Using PBE0 in PySCF, we calculate the minimum direct gap of 16 crystals with the wurtzite structure, one at a time, until we find one at 2.84 eV within 0.10 eV. Before these calculations, all structures were relaxed with PBEsol.

For every candidate, the mean atomic mass is known in advance and listed below.

| candidate | mean atomic mass (u) |
|---|---|
| BAs | 42.87 |
| BSb | 66.28 |
| InN | 64.41 |
| AlAs | 50.95 |
| CdS | 72.23 |
| HgS | 116.33 |
| AgI | 117.39 |
| CuCl | 49.50 |
| InAs | 94.87 |
| MgSe | 51.64 |
| InSb | 118.29 |
| GaN | 41.87 |
| AlP | 28.98 |
| AlSb | 74.37 |
| ZnS | 48.72 |
| ZnSe | 72.18 |

Earlier results for crystals with the wurtzite structure show that those with a higher mean atomic mass mostly have a smaller minimum direct gap. We use this to guide the choice among the candidates.

The search opens with ZnS, whose calculated minimum direct gap is 3.97 eV. The value lies above the target, so we turn to AlSb, whose mean atomic mass of 74.37 u is higher. It comes out at 2.26 eV. Drawing a straight line through the last two results, we expect the target near a mean atomic mass of 65.67 u. The closest remaining candidate is BSb, at 66.28 u, which gives 2.85 eV. With that, this crystal meets the target of 2.84 eV, and no further candidates need checking.